### Searching crystals of three elements for a target minimum direct gap

The task is to find, among 9 crystals of three elements, a crystal whose minimum direct gap lies within 0.1 eV of 5.1 eV. Candidates are calculated one after the other with HISS+SOC in the unnamed plane-wave code. The calculations start from structures that had been relaxed beforehand with HSE06.

For every candidate, the mean atomic mass is known in advance. The values are as follows.

| candidate | mean atomic mass (u) |
|---|---|
| BaNiF6 (R-3m) | 38.75 |
| CaSnO3 (R-3) | 41.36 |
| InBiO3 (R3c) | 74.36 |
| CdSnO3 (R3c) | 55.82 |
| BaTiO3 (Amm2) | 46.64 |
| Bi2SeO6 (Ccce) | 65.88 |
| CdSiP2 (I-42d) | 50.61 |
| ScInSe2 (R3m) | 79.43 |
| BiVO4 (I4_1/amd) | 53.99 |

Since earlier results for crystals of three elements show that those with a higher mean atomic mass mostly have a smaller minimum direct gap, the mean atomic mass of each candidate offered a guide to where its minimum direct gap would lie.

BiVO4 is calculated first. Its minimum direct gap is 4.1 eV. The result lies below the target. The next candidate therefore has a lower mean atomic mass: CaSnO3, at 41.36 u, which gives 6.1 eV. According to a straight line through the last two results, a mean atomic mass of about 47.67 u should meet the target. The closest of the remaining crystals is BaTiO3, with 46.64 u, which gives 5.1 eV. With this, the search has found the crystal it was looking for after three runs.